## Search among crystals that contain zinc for a given minimum direct gap

The question is which of 12 crystals that contain zinc reaches a minimum direct gap of 3.4 eV, within 0.1 eV. Candidates are calculated one after another using HSE03 in the unnamed code. Before these runs, all structures were relaxed using PBE.

Known mean atomic mass of each candidate:

| candidate | structure | mean atomic mass (u) |
|---|---|---|
| Mg2ZnCdO4 | R3m | 36.30 |
| Zn4SiGeO8 | I-4 | 35.02 |
| MgZnO2 | Cmmm | 30.42 |
| InGaZnO4 | R3m | 44.85 |
| MgZn3O4 | R-3m | 35.56 |
| ZnS | NiAs type | 48.72 |
| MgZr4ZnO10 | Amm2 | 38.41 |
| Zn3CdO4 | P3m1 | 46.57 |
| CaZnO2 | P-6m2 | 34.36 |
| BaZnSeO | Pm | 74.42 |
| ZnGaTlO4 | R3m | 57.64 |
| MgZnGe4O10 | Amm2 | 33.76 |

For crystals that contain zinc, earlier calculations found a smaller minimum direct gap mostly where the mean atomic mass is higher. The next candidate is picked on that basis.

The first candidate is Zn3CdO4. Its minimum direct gap comes out as 1.5 eV.

That is below the target, so the next candidate should have a lower mean atomic mass: MgZnO2, whose mean atomic mass is 30.42 u. It gives 3.4 eV.

That matches the target of 3.4 eV within the tolerance. Search done after two runs.